For BaSrZrTiO6 (F-43m), I searched for the biaxial strain in the (001) plane that gives a minimum direct gap of 4.156 eV within 0.009 eV, using calculations with B3LYP in VASP. For the geometry of each crystal I used structures relaxed earlier with r2SCAN. Only -2, -1, 0, +1 and +2 % could be used as settings in my runs.

For a starting point I chose 0 %. This gave 4.229 eV.

The value was above the target, but with only one run I did not know in which direction to change the setting. I therefore tried +1 % next and got 4.150 eV. I reached the target at +1 % with a value of 4.150 eV, after two runs.